### Which biaxial strain in the (11-20) plane puts the band gap of NaTaN2 (R-3m) where I want it

I want to find the biaxial strain in the (11-20) plane at which the band gap of NaTaN2 (R-3m) reaches 1.38 eV, within 0.01 eV, using rev-vdW-DF2 calculations in CP2K 2026.2. I used structures relaxed beforehand with r2SCAN. The settings open to me are -2.4, -1.6, -0.8 and 0 %, and nothing else.

First setting tried: 0 %. Result: 1.43 eV.
My starting point was already at the end of the range, and the result there was too high. That leaves only one direction to go, so the next run was −1.6 %, which gave 1.32 eV.
The linear estimate from the last two runs is about −0.73 %. I used −0.8 %, the closest setting, and got 1.38 eV.
This is within tolerance, so the search ends after three runs.

Here are all the runs described above, in the order I made them.

| strain (%) | band gap (eV) |
|---|---|
| 0 | 1.43 |
| −1.6 | 1.32 |
| −0.8 | 1.38 |